## Tc (hcp): reaching a target density of states near the Fermi level by varying the thickness of a film with (10-10) faces

Which thickness of a film with (10-10) faces gives Tc (hcp) a density of states near the Fermi level of 1.06 states/eV per atom? A result within 0.01 states/eV per atom counts as a hit. Runs are made with r2SCAN in VASP 6.6.1. The crystal structures were relaxed beforehand with PBEsol. The calculations can be done only at 4.7, 7.1, 9.4 and 11.8 Å.

A first run at 9.4 Å gives 1.02 states/eV per atom.

The value is too low. To find the direction, we try 4.7 Å. This gives 1.09 states/eV per atom.

The results at 4.7 Å and 9.4 Å lie on either side of the target. A run at 7.1 Å, between them, gives 1.06 states/eV per atom.

1.06 states/eV per atom at 7.1 Å is within the tolerance. The search is complete after three runs.